## Pressure needed for a given density in Pd (fcc)

We search for the pressure that brings the density of Pd (fcc) to 12.02 g/cm³. The tolerance is 0.02 g/cm³. All runs use PBEsol in the unnamed code. The runs are limited to -2, -1, 0, 3, 7, 15, 30, 50 and 75 GPa.

The first run, at 0 GPa, gives 12.14 g/cm³. The value so far is too high. We know that pressure raises the density. This points to -1 GPa as the next setting. It gives 12.08 g/cm³. Drawing a straight line through the last two results gives about -2.0 GPa. The nearest setting we can use is -2 GPa. There the value is 12.02 g/cm³. The result lies within the tolerance. No further runs are needed.